Our task is to find, among 11 crystals that contain silicon, a crystal whose maximum atomic spin moment is 6.68 μB, within 0.20 μB. We use PBE+U in VASP and calculate one candidate after another. Here is the volume per atom for each candidate, as found in earlier calculations:

```
candidate     structure  volume per atom (Å³)
Eu3Pd4Si2Ge2       Immm                  21.5
Sr8CaEuSi6         I4/m                  31.7
Gd3Al3SiB2     P6_3/mmc                  18.6
Gd2Al6AuSi4        R-3m                  20.1
K2Mn3Si5O14         P-1                  13.5
SrCr2SiO6            Cc                  12.6
CaGd3Pt2Si6      P6/mmm                  26.9
CrCu2SiO5        P4/nmm                  10.7
BaVSi3O9             Cc                  13.7
Na6CoSi2O8          P-1                  13.6
La2FeSiO6           P-1                  11.7
```

For crystals that contain silicon, a larger volume per atom mostly goes with a larger maximum atomic spin moment, as earlier results show. That helps us decide which candidate to try.

Our first candidate, CaGd3Pt2Si6, gives 6.98 μB. That is too high, so next we try a crystal with a smaller volume per atom: Eu3Pd4Si2Ge2, whose volume per atom is 21.5 Å³. It gives 6.72 μB. We have found our crystal, so the search is finished.